# Which pressure gives Sc2AlGaN4 (R3m) the wanted volume per atom

The volume per atom of Sc2AlGaN4 (R3m) depends on the pressure. Which pressure gives 9.78 Å³, within 0.02 Å³? LDA calculations in CP2K 2026.2 are used to find out. Runs are available only at 0, 3, 6 and 9 GPa.

Starting at 6 GPa gives 9.56 Å³. Current value: too low. It is known that pressure lowers the volume per atom. That points to 0 GPa, which gives 9.79 Å³. That is close enough to 9.78 Å³. Search done after two runs. By interpolation between runs, the setting for exactly 9.78 Å³ is about 0.26 GPa.